This record asks which of 8 crystals of the Cu3Au type has a longitudinal speed of sound of 5.93 km/s, to within 0.10 km/s. The longitudinal speed of sound is calculated for one candidate at a time with PW91 in GPAW. Known values of mean atomic mass for all candidates:

| candidate | mean atomic mass (u) |
|---|---|
| YPb3 | 178 |
| Al3Rh | 46 |
| YPt3 | 169 |
| LiAl3 | 22 |
| PtMo3 | 121 |
| ScAl3 | 31 |
| NiMo3 | 87 |
| LuAl3 | 64 |

The choice was guided by earlier results for crystals of the Cu3Au type: where the mean atomic mass is higher, the longitudinal speed of sound is mostly lower.

First candidate: LuAl3, 5.27 km/s. As the result falls short of the target, the next candidate has a lower mean atomic mass. ScAl3 (31 u) yields 7.58 km/s. Draw a straight line through the last two results. It reaches the target near a mean atomic mass of 55 u. The closest remaining candidate is Al3Rh (46 u), and it gives 6.02 km/s. The result lies within the tolerance, which makes this the crystal being looked for.